# The mean nearest-neighbour distance of ZnTe (wurtzite) as a function of share of Zn replaced by Cd: locating a target value

At which share of Zn replaced by Cd does ZnTe (wurtzite) reach a mean nearest-neighbour distance of 2.74 Å, within 0.01 Å? We determine this by PBEsol calculations with Quantum ESPRESSO 7.5. In this protocol, the allowed settings are fixed to 0, 16.7, 66.7, 83.3 and 100 %. Intermediate settings cannot be run.

The first run, at 16.7 %, gives 2.64 Å. That is too low. With one run we cannot tell which way to go, so a second run is made at 83.3 %. It gives 2.74 Å. The target is reached within the tolerance after two runs, and the search is complete.